Pressure and the phonon-limited resistivity at 300 K of CaSi (Cmcm)

At which pressure does the phonon-limited resistivity at 300 K of CaSi (Cmcm) reach 28.44 μΩ cm, within 0.20 μΩ cm? Calculations with PBEsol in the unnamed plane-wave code answer this. Only the settings 0, 2, 4, 6 and 8 GPa are available for runs.

A first run at 0 GPa gives 32.11 μΩ cm. The search started from an extreme setting. That run gave a value that was too high. All remaining settings therefore lie on one side. The next choice was 4 GPa, which gave 28.98 μΩ cm. The direction was right, the step too short. A run at 8 GPa goes further and gives 27.43 μΩ cm. A straight line through the last two runs reaches the target at about 5.4 GPa. The nearest available setting is 6 GPa. It gives 28.11 μΩ cm. No setting meets the target of 28.44 μΩ cm. It falls between the results for 4 GPa and 6 GPa, which are neighbours. Both miss the tolerance. 6 GPa comes closest, at 28.11 μΩ cm. Linear interpolation places the target near 5.2 GPa.